Which of the oxygen vacancies in crystals that contain oxygen meets a set defect formation energy

The goal is a defect formation energy of 4.467 eV, within 0.200 eV, among 16 oxygen vacancies in crystals that contain oxygen. Each candidate is calculated in turn, using PBEsol in VASP 6.6.1. From earlier calculations, the maximum shift of a host atom of every candidate is already known:

```
candidate,crystal structure,defect,max. shift of a host atom (Å)
ZrO2,Pca2_1,"O vacancy (4-fold site), cell of 23 atoms",0.08
Li4SO3,P3m1,"O vacancy (site 1 of 3), cell of 31 atoms",0.25
BaTiB2O6,R-3,"O vacancy, cell of 29 atoms",0.42
ScAsO4,I4_1/amd,"O vacancy, cell of 35 atoms",0.34
ZrHf3O8,I-42m,"O vacancy (4-fold site), cell of 23 atoms",0.09
ZrTiPb2O6,Amm2,"O vacancy (next to 2 Zr), cell of 29 atoms",0.15
NbPO5,P4/nmm,"O vacancy (next to 1 Nb), cell of 27 atoms",0.32
LiTaO3,R3c,"O vacancy, cell of 39 atoms",0.11
Ti3GeO8,Pm,"O vacancy (site 4 of 8), cell of 23 atoms",1.20
Zr3HfO8,P-42m,"O vacancy (next to 1 Hf and 1 Zr), cell of 23 atoms",0.10
HfTi3O8,Cmmm,"O vacancy (site 1 of 3), cell of 23 atoms",0.46
HfTiGe2O8,Immm,"O vacancy (next to 2 Ge and 1 Ti), cell of 35 atoms",0.21
BaTiO3,Amm2,"O vacancy (next to 2 Ti), cell of 29 atoms",0.16
ZrTi2GeO8,Cm,"O vacancy (site 3 of 8), cell of 35 atoms",0.19
SiO2,Ima2,"O vacancy (site 1 of 3), cell of 35 atoms",0.54
Rb2WO4,C2/m,"O vacancy (site 1 of 3), cell of 27 atoms",0.35
```

Among oxygen vacancies in crystals that contain oxygen, a larger maximum shift of a host atom has mostly gone with a lower defect formation energy in earlier results, and the search uses this as a guide.

The first candidate is the O vacancy in ZrTi2GeO8, with a defect formation energy of 4.956 eV. Too high. Moving to a larger maximum shift of a host atom, we try the O vacancy in Li4SO3 (0.25 Å) and get 1.036 eV. Below target, so we choose a smaller maximum shift of a host atom. The O vacancy in HfTiGe2O8 (0.21 Å) gives 4.449 eV. Here the search ends, since this is the crystal that was looked for.